This search concerns HfSi2 (Cmcm). We want the share of Hf replaced by Zr at which its lattice parameter c is 7.401 Å, within 0.005 Å. All runs use PBEsol in the unnamed plane-wave code. The available settings are 0, 25, 50, 75 and 100 %. No other values can be used.

The search starts at 100 %, with a result of 7.506 Å. The first run used the setting at one end of the range, and its value is too high. Only settings on one side are left. The next run uses 75 %. It gives 7.479 Å.

From the last two runs, a straight line points to about 3 %. We use 0 %, the nearest available setting. The result is 7.400 Å. That meets the target of 7.401 Å. No more runs are needed.